### The band gap of crystals of space group P1 and the search for a target value

Here 14 crystals of space group P1 are screened for a band gap of 3.61 eV, within 0.20 eV. The band gap of each candidate is computed separately with PBEsol in Quantum ESPRESSO. For each candidate, the formation energy is available from earlier calculations. The table that follows gives these values.

| candidate | formation energy (eV/atom) |
|---|---|
| Ga12BiSb2As3P6 | -0.2376 |
| In12BiSb2As3P6 | -0.1152 |
| Mg3ZnSi4N8 | -1.2145 |
| Na2Ga2Si3GeO12 | -2.3601 |
| Fe4Sb3AsS4 | -0.5018 |
| In10Sb3As6P | -0.1483 |
| ZrHf2Si3O12 | -3.0747 |
| Al3Ga5P4N4 | -0.5014 |
| ScGa4In3N8 | -0.4864 |
| SiGeC2O8 | -1.5988 |
| Al3Ga4As7 | -0.3629 |
| Ge3Se4O2 | -0.5933 |
| Al12BiSb2As3P6 | -0.3510 |
| AlGa3In4As4P4 | -0.2777 |

Earlier results for crystals of space group P1 point to a relation between formation energy and band gap. A higher formation energy mostly comes with a smaller band gap. The search is guided by this relation.

The first candidate, SiGeC2O8, gives 4.75 eV.

Since the result lies above the target, a crystal with a higher formation energy is taken next: Mg3ZnSi4N8, at -1.2145 eV/atom, which gives 3.71 eV.

This value is within the tolerance. The search thus ends after two runs with this crystal.